We looked for the thickness of a film with (11-20) faces at which the mean nearest-neighbour distance of Al2AsP (R3m) comes to 2.3851 Å, allowing a tolerance of 0.0004 Å. Each run used SevenNet-l3i5 in SevenNet 0.13.0. Bear in mind that we can only look at 6, 7.9, 9.9 and 11.9 Å, since those are the settings for which runs can be done here.

At 9.9 Å, the starting point, the result is 2.3809 Å. Too low so far, and one point is not enough to choose a direction. The second run, at 6 Å, gives 2.3767 Å.

Since the value moved away from the target, the next run was made at 11.9 Å, on the other side. The result is 2.3850 Å. This is within the tolerance of the target, so the search stops here after three runs.